Dependence of the density of W2MoSi6 (C222) on the pressure and choice of a working point

We look for the pressure that brings the density of W2MoSi6 (C222) to 8.97 g/cm³ within 0.02 g/cm³, calculating with PET-OMat-S+D3(BJ) in UPET. Calculations are available only at the following settings: 0, 2.5, 5 and 10 GPa.

Run 1 is made at 5 GPa. It gives 9.06 g/cm³.
The value so far is too high. Since pressure raises the density, the next run moves to 0 GPa, which gives 8.87 g/cm³.
Assuming a straight-line dependence through the last two runs, the target would be met at about 2.6 GPa. At 2.5 GPa, the nearest available setting, the result is 8.97 g/cm³.
That is within the tolerance, and no further run is needed.